Among 8 sheets that contain tantalum, one is sought whose density of states near the Fermi level equals 0.52 states/eV per atom to within 0.01 states/eV per atom. Candidates are calculated in turn with rev-vdW-DF2, using VASP 6.6.1. Previous calculations have established the mean nearest-neighbour distance of all candidates. The values are collected in the table that follows.

\begin{tabular}{lrr}
\hline
candidate & form & mean nearest-neighbour distance (Å) \\
\hline
TaWMo2S8 & single layer & 2.414 \\
HfTaTe4 & 2 layers & 2.826 \\
TaMoO4 & 2 layers & 2.053 \\
TaCrSe4 & single layer & 2.519 \\
TaS2 & parallel, S over Ta & 2.474 \\
TiTaSnS6 & single layer & 2.415 \\
TaCrTe4 & single layer & 2.711 \\
TaSnSeS3 & single layer & 2.493 \\
\hline
\end{tabular}

Among sheets that contain tantalum, a larger mean nearest-neighbour distance has generally gone together with a higher density of states near the Fermi level in earlier results, and the search makes use of this.

The search begins with TiTaSnS6. Its density of states near the Fermi level is calculated to be 0.20 states/eV per atom. Being too low, this result points to a crystal with a larger mean nearest-neighbour distance. The choice falls on HfTaTe4 (2.826 Å), which yields 0.52 states/eV per atom. This crystal therefore meets the requirement, and the search ends.